Our aim was to tune the pressure until the maximum atomic spin moment of TiPtTe4 (P2/m) came within 0.01 μB of 0.06 μB. All runs were done in GPAW with PBE+D3(BJ). Our choice was restricted to the settings we could actually run, which were 0, 2, 4 and 6 GPa.

The first run, at 6 GPa, gives 0.00 μB. The value from the first run, at the extreme setting, was too low. With only one direction left to go, we moved on to 4 GPa. This run gave 0.05 μB. This meets the target of 0.06 μB within the tolerance, which ends the search.